Which of 13 crystals that contain molybdenum has a formation energy of −0.437 eV/atom, within 0.030 eV/atom? We answer this one candidate at a time. Each calculation uses SevenNet-l3i5 in SevenNet. Below, each candidate appears with its known mean atomic mass.

| candidate | structure | mean atomic mass (u) |
|---|---|---|
| TaCo4Mo | F-43m | 85 |
| Nb3Mo | Fm-3m | 94 |
| NbMoN | P3m1 | 68 |
| Ti2MoN3 | Immm | 39 |
| WMoN2 | Pmm2 | 77 |
| RuMo | P4/mmm | 99 |
| W4Mo | Fmmm | 166 |
| CrMoC | P3m1 | 53 |
| Mo3As2P | R32 | 78 |
| AlWMo3S8 | R3m | 58 |
| NiMo2B2 | Immm | 54 |
| TaMoN | P3m1 | 97 |
| NbMo3CN3 | P3m1 | 54 |

For crystals that contain molybdenum, mean atomic masses and formation energies mostly rise together in earlier results. So a higher mean atomic mass points to a higher formation energy. The choice follows this rule.

The first calculation is for NiMo2B2. It yields −0.519 eV/atom. The value falls short of the target. We pick a higher mean atomic mass. AlWMo3S8 has 58 u and yields −0.821 eV/atom. AlWMo3S8 breaks the rule of thumb. Its result moved away from the target. The mean atomic mass does not settle the matter alone. We keep searching. To bring the value up, the next candidate has a higher mean atomic mass: Nb3Mo (94 u). The result is −0.066 eV/atom. Draw a straight line through the last two points. It meets the target near a mean atomic mass of 76 u. WMoN2 is closest, at 77 u, and yields −0.225 eV/atom. This is too high. So a crystal with a lower mean atomic mass comes next. That is NbMoN, with a mean atomic mass of 68 u. It gives −0.455 eV/atom. This matches the target of −0.437 eV/atom. The crystal sought is found after five runs.